# A search among crystals that contain iridium for a given Drude plasma energy

A search was undertaken among 11 crystals that contain iridium for a Drude plasma energy of 3.078 eV, within 0.200 eV. Candidates are treated individually, with PBEsol in the unnamed plane-wave code. The candidates and their Fermi velocities, as known from earlier calculations, are summarised below.

| candidate | structure | mean Fermi velocity (×10⁵ m/s) |
|---|---|---|
| IrRu | P-3m1 | 5.40 |
| PdIrO2 | R-3m | 3.24 |
| Cu2Ir | I4/mmm | 3.77 |
| AgRhIr2 | P3m1 | 4.59 |
| PtIrWMo | Pmm2 | 5.30 |
| ZrIr3 | Cu3Au type | 5.25 |
| Ir2P | antifluorite | 9.88 |
| CuIr | P-3m1 | 4.09 |
| TiAlCoIr | P4mm | 2.42 |
| RhIrWMo | Pmmm | 7.05 |
| PtIr | R-3m | 4.92 |

The choice among the candidates draws on earlier results for crystals that contain iridium, in which those with a higher Fermi velocity mostly also have a higher Drude plasma energy.

The first candidate is Cu2Ir, whose Drude plasma energy comes out as 6.545 eV. Because the result is too high, a candidate with a lower Fermi velocity followed, namely TiAlCoIr with 2.42 ×10⁵ m/s. The calculated value is 3.248 eV. This crystal is therefore the one sought, and the search is concluded after two runs.